The aim is to find the isotropic strain that brings the energy above the undeformed crystal of ZnO (wurtzite) to 31 meV/atom, within 2 meV/atom. This is done by a sequence of calculations with PBEsol in the unnamed plane-wave code. The settings open to calculation are restricted to -3, -2.4, -1.8, -1.2 and -0.6 %.

The search is begun at -1.2 %, where 7 meV/atom is obtained.

Because the current result is too low and the energy rises as the crystal is deformed further, the search proceeds to -2.4 %. The value found there is 30 meV/atom.

With this result the target of 31 meV/atom is reached within the tolerance, and the search is ended.